**Finding the biaxial strain in the (0001) plane that gives CaAlSi (P-6m2) a set volume per atom**

We calculate the volume per atom of CaAlSi (P-6m2) with PBE in Quantum ESPRESSO at several values of the biaxial strain in the (0001) plane until it equals 22.66 Å³ within 0.03 Å³. Runs are possible only at 0, +0.5, +1 and +1.5 %.

The run at 0 % comes out at 22.32 Å³. The current value is too low. As stretching a crystal usually gives it more volume, +1 % is the setting to try next. It gives 22.66 Å³. This matches 22.66 Å³ within the tolerance. The search ends after two runs.